We look for a crystal with a refractive index of 1.74, allowing 0.03, among 9 crystals that contain oxygen. One candidate at a time is calculated with PBEsol in Quantum ESPRESSO. The crystal structures were relaxed beforehand with LDA, a different method from the one used for the values here. Previous calculations provide the band gap of each candidate. They are listed in the table below.

| candidate | band gap (eV) |
|---|---|
| BaTiO3 (R3m) | 2.2 |
| MgO (zinc blende) | 3.7 |
| SiO2 (rutile) | 5.7 |
| K2TaNbO6 (Fm-3m) | 1.8 |
| BaZrO3 (cubic perovskite) | 3.2 |
| LiAlO2 (R-3m) | 6.7 |
| GeO2 (rutile) | 1.9 |
| BaTiO3 (cubic perovskite) | 1.8 |
| BaTiO3 (P4mm) | 1.8 |

Within crystals that contain oxygen, the refractive index has mostly been lower where the band gap is larger, according to earlier results. This rule, limited to crystals that contain oxygen, steers the choice of candidates.

1. First calculated is BaTiO3 (P4mm), and the result is 2.52.
2. Because this is too high, we try LiAlO2, which has a larger band gap (6.7 eV), and obtain 1.76.

The search ends with this crystal, after two runs.